Problem: from 13 crystals that contain gallium, find a crystal with a band gap of 2.483 eV (tolerance 0.090 eV). The band gap is computed with PW91 in SIESTA for one candidate at a time. The structures used here come from an earlier relaxation with PBE. The search is guided by the mean atomic mass, which is known for all candidates:

| candidate | mean atomic mass (u) |
|---|---|
| Sc2AlGaS6 (R3) | 38 |
| GaIn3Bi4 (Cm) | 156 |
| ScGa3O6 (Cm) | 35 |
| LaScGaN3 (P3m1) | 49 |
| AlGa5N6 (P31m) | 38 |
| Ga3Pd5 (Pbam) | 93 |
| AlGaIn2O6 (R3) | 42 |
| Mn6GaAuC2 (P4/mmm) | 62 |
| AlGaIn2S6 (R3) | 52 |
| GaIn3P4 (Cm) | 67 |
| GaIn3Sb4 (Cm) | 113 |
| ScAlGaInS6 (R3) | 45 |
| GaIn3As4 (Cm) | 89 |

For crystals that contain gallium, earlier results suggest that a higher mean atomic mass usually comes with a smaller band gap, so the choice follows that trend.

1. We start with GaIn3As4, which gives 0.000 eV.
2. Since the value falls short of the target, we turn to a crystal with a lower mean atomic mass, ScGa3O6 (35 u). Its result is 2.431 eV.

With a result this close to 2.483 eV, this crystal is the one looked for, and the search is complete.